# Dependence of the change in volume per atom of HfPbSO2 (Pmm2) on pressure

For HfPbSO2 (Pmm2), we seek the pressure at which the change in volume per atom comes to -12.3 % within 0.4 %, using MACE-MPA-0 calculations in MACE. Calculations are available only at 4, 8, 12 and 16 GPa, so the answer must be chosen from these settings.

The first run, at 8 GPa, gives -7.2 %.

The value is too high so far, and the direction of change is not yet known, so 12 GPa is tried next. The result is -9.8 %.

From a linear estimate based on the last two runs, the target should lie near 15.8 GPa. The run at 16 GPa, the nearest available setting, gives -12.0 %.

The target of -12.3 % is thereby reached within the tolerance, after three runs in total.